At which biaxial strain in the (0001) plane does the volume per atom of NbMoN2 (P-3m1) come to 10.711 Å³, within 0.050 Å³? We answered this with PET-MAD-S 1.6 calculations in UPET 0.3.1. Only -3, -1.5, 0, +1.5 and +3 % are available as settings for the runs.

Starting at +3 %, we obtain 10.842 Å³.

It is known that stretching a crystal usually gives it more volume. The result so far was too high, so the next setting was +1.5 %. This gave 10.613 Å³. Neither +1.5 % nor +3 % gives a result within the tolerance, although the two settings are neighbours and the target of 10.711 Å³ lies between their results. The best result is 10.613 Å³, for +1.5 %. A straight line through both results reaches the target at roughly +2.1 %.